Which of the crystals that contain magnesium has the wanted Debye temperature

The task is to find which of 11 crystals that contain magnesium has a Debye temperature of 451 K, give or take 20 K. Each candidate is calculated in turn with SevenNet-l3i5, using SevenNet.

Previous calculations have established the volume per atom of every candidate. These values are collected in the following table.

```
candidate	structure	volume per atom (Å³)
MgGa2O4	spinel	10.8
MgScCu2	Heusler	16.1
MgZn4O5	R-3m	10.1
Mg2Cd3Te4Se	Cm	34.1
Mg3CdNi2Te6	Pm	30.0
MgGe2O5	Cmcm	11.1
LiMg2Au	P-3m1	18.7
MgHg4Te4Se	I-4	35.3
Mg3Mn2Cd3O8	Pmm2	11.6
Mg3Cu2O5	I4/mmm	9.6
MgGa4CdO8	F-43m	11.4
```

Previous results for crystals that contain magnesium point to a pattern. Those with a larger volume per atom tend to have a lower Debye temperature, and this pattern steers the search.

The first candidate is LiMg2Au, whose Debye temperature comes out at 159 K.

Too low, so we move to a smaller volume per atom. The choice is MgZn4O5, whose volume per atom is 10.1 Å³, and its result is 501 K.

Following a straight line through the latest pair of results gives a volume per atom of about 11.4 Å³. At 11.4 Å³, MgGa4CdO8 is the closest candidate left, and it gives 476 K.

The last result lies above the target, which calls for a larger volume per atom. The candidate Mg3Mn2Cd3O8, at 11.6 Å³, yields 459 K.

The target of 451 K has now been reached closely enough, and this crystal ends the search after four runs.